This search covers 11 crystals that contain tin. The goal is a shear modulus of 9.4 GPa, within 2.0 GPa. Candidates are calculated one at a time with SevenNet-l3i5 in SevenNet 0.13.0.

The table below lists the formation energy of each candidate from earlier calculations.

\begin{tabular}{lrr}
\hline
candidate & structure & formation energy (eV/atom) \\
\hline
Na6ZnAlSn & Cm & -0.048 \\
FeRu2Sn & Heusler & 0.030 \\
SiSn & NiAs type & 0.428 \\
Ge4Sn5Pb & R3m & 0.069 \\
SnSiO4 & C2 & -2.025 \\
Ni3CuAg2Sn2 & Pmm2 & -0.069 \\
Ge4Sn5C & R3m & 0.294 \\
Ga2Pd3Sn2 & Cm & -0.465 \\
SiSnPb2O8 & P2 & -1.390 \\
Ge3Sn3As8 & R3 & 0.134 \\
ZrTiSn2O6 & P4/mmm & -2.208 \\
\hline
\end{tabular}

Earlier results for crystals that contain tin show a trend. Those with a higher formation energy mostly have a lower shear modulus. We use this to choose the next candidate.

The first calculation is for Ge3Sn3As8. It gives 6.3 GPa. We are below the target. Next is FeRu2Sn, with a lower formation energy of 0.030 eV/atom. Its result is 48.3 GPa. The last result is too high. We therefore try Ge4Sn5Pb, whose formation energy of 0.069 eV/atom is higher. This gives 9.6 GPa. The result is close enough to the target. This crystal is the answer.